# The shear modulus across crystals with the wurtzite structure and the search for a desired value

Calculations with VASP, using PBEsol, are performed candidate by candidate in order to find which of 11 crystals with the wurtzite structure has a shear modulus of 33 GPa, within 2 GPa. For each candidate the mean nearest-neighbour distance has been computed before, and the results are set out here.

```
candidate  mean nearest-neighbour distance (Å)
HgS                                       2.55
HgSe                                      2.66
MoN                                       1.97
HgTe                                      2.82
LiI                                       2.74
NbN                                       1.97
AgCl                                      2.54
InN                                       2.16
MgO                                       1.97
CdO                                       2.19
ZnTe                                      2.63
```

Which candidate to try is decided with reference to crystals with the wurtzite structure, for which earlier work shows that a larger mean nearest-neighbour distance is mostly accompanied by a lower shear modulus.

For HgSe, the first crystal calculated, the shear modulus is 14 GPa. The next candidate, CdO, has a smaller mean nearest-neighbour distance, namely 2.19 Å, since the last result was too low. Its value is 16 GPa. As the result falls short of the target, the next candidate should have a smaller mean nearest-neighbour distance. MoN, with 1.97 Å, yields 58 GPa. Joining the last two results by a straight line suggests a mean nearest-neighbour distance near 2.10 Å. Among those left, InN (2.16 Å) is the nearest and gives 54 GPa. The results so far, read alongside the rule that has steered the search, suggest that the desired crystal should have a mean nearest-neighbour distance between 2.16 Å and 2.19 Å. No untried candidate lies in this interval, so the search ends here after four runs, the closest result having been 16 GPa, for CdO.